Which of the crystals of four elements has the wanted density

Which of 14 crystals of four elements has a density of 5.5 g/cm³, within 0.3 g/cm³? The density is calculated with r2SCAN in the unnamed plane-wave code, one candidate at a time.

Each candidate's mean atomic mass is known beforehand and shown in the table below.

```
candidate,structure,mean atomic mass (u)
AlGa3In2N6,P3m1,45.8
Mg2AlAgSe4,I-42m,62.4
HfTaMoC3,Imm2,81.9
InNiAu2Sn2,Immm,134.1
Zn2GePbP4,I-4,66.8
YAlGa4N6,Cm,39.9
Li2Ga4PtRh,R-3m,73.8
CuAuRe2O8,I-4,63.4
HfSnPb2O6,C2/m,80.8
YGa2In3N6,P3m1,54.7
LiLuRhSb,F-43m,101.6
HfTaNbC3,I4mm,81.4
Sr2MgReS6,I4/m,57.8
Ca3Au3Sb2P,P-6,109.5
```

In earlier results for crystals of four elements, crystals with a higher mean atomic mass mostly show a higher density, and the candidates are chosen accordingly.

AlGa3In2N6 is the first candidate. Its density is 6.1 g/cm³. Since the result is too high, YAlGa4N6 is chosen for its lower mean atomic mass (39.9 u). It gives 5.5 g/cm³. That value lies within the tolerance, and the search among crystals ends here after two runs.